# Which of the crystals that contain mercury had the wanted effective hole mass

To find which of 9 crystals that contain mercury reached an effective hole mass of 0.153 mₑ, within 0.009 mₑ, candidates were calculated singly with PBEsol in VASP. Previous calculations supplied the starting point, namely the band gap of each candidate, listed here.

```
candidate,structure,band gap (eV)
Hf4Hg3SnO12,Im-3,2.08
Cd2HgS3,I-4m2,0.44
Zn3HgTe4,P3m1,0.38
Cd5HgTe6,P31m,0.41
Be7HgTe8,Pm,1.04
Cd5HgSeS5,P3m1,0.41
Mg2Cd2HgS5,R3m,0.87
GaInHgS4,P2,1.30
Mg2HgS3,P3m1,1.05
```

For crystals that contain mercury, earlier results suggested that a larger band gap usually meant a larger effective hole mass, so the search followed that lead.

The search began with Mg2Cd2HgS5, which gave 0.340 mₑ.

Too high, and the search moved to a smaller band gap, choosing Cd5HgTe6 (0.41 eV), which gave 0.120 mₑ.

Fitting a straight line to the two latest results gave a band gap of about 0.48 eV. The nearest remaining candidate, Cd2HgS3 with 0.44 eV, yielded 0.157 mₑ.

That was close enough to 0.153 mₑ, so this crystal was the one the search had been looking for. It took three runs.